**Searching crystals that contain magnesium for a target formation energy**

One at a time, 10 crystals that contain magnesium are calculated with PBE in Quantum ESPRESSO until one shows a formation energy of -1.2680 eV/atom, within 0.1000 eV/atom.

The volume per atom of each candidate is known from earlier calculations and is listed below.

| candidate | volume per atom (Å³) |
|---|---|
| MgZrAl2O6 (R32) | 9.716 |
| Mg4CdO5 (Cm) | 13.058 |
| MgCuSe2 (P3m1) | 23.849 |
| MgAgN (half-Heusler) | 14.037 |
| Mg3Cd4Te6Se (R3m) | 34.594 |
| MgCu2O3 (Pmmn) | 10.438 |
| CaMgWMoO8 (I-4) | 12.392 |
| MgAl (R-3m) | 19.487 |
| MgAu2SiO4 (P-3m1) | 13.809 |
| Mg4SiSnO8 (F-43m) | 10.740 |

Earlier results for crystals that contain magnesium show that those with a larger volume per atom mostly have a higher formation energy, which guides the choice among these candidates.

For MgAl, the first candidate, the result is 0.0242 eV/atom.

Too high a result calls for a smaller volume per atom, and MgCu2O3, with 10.438 Å³, gives -1.2214 eV/atom.

The crystal thus meets the target within the tolerance, and the search ended.